The aim is to identify, among 8 films with (10-10) faces that contain tellurium, one whose electron affinity equals 4.22 eV within 0.04 eV. Each candidate is calculated separately in GPAW 26.7.0 using PBE. Previous calculations give the following values of the band gap for the candidates.

```
candidate          crystal structure                     film  band gap (eV)
HgTe(10-10)                   P3_121                   10.9 Å           0.93
Cd6TeSe2S3(10-10)               P31m                    6.5 Å           1.76
MgTe(10-10)                   P6_3mc                    4.0 Å           2.74
Cd6Te5Se(10-10)                 P31m                   20.8 Å           0.97
Mg3Te2S(10-10)                     –   12 Å, S at the surface           2.32
Zn3TeS2(10-10)                     –  10 Å, Te at the surface           0.83
Zn3Te2S(10-10)                     –   11 Å, S at the surface           1.25
Ge2TeS(10-10)                      –    7 Å, S at the surface           0.16
```

Earlier results for films with (10-10) faces that contain tellurium show that those with a larger band gap mostly have a smaller electron affinity. This trend guides the choice of the next candidate.

1. The search begins with Ge2TeS(10-10), for which the calculated electron affinity is 4.71 eV.
2. That is too high, so the next candidate has a larger band gap: HgTe(10-10), at 0.93 eV. It gives 4.21 eV.

The result is within the tolerance, and the search ends with this crystal.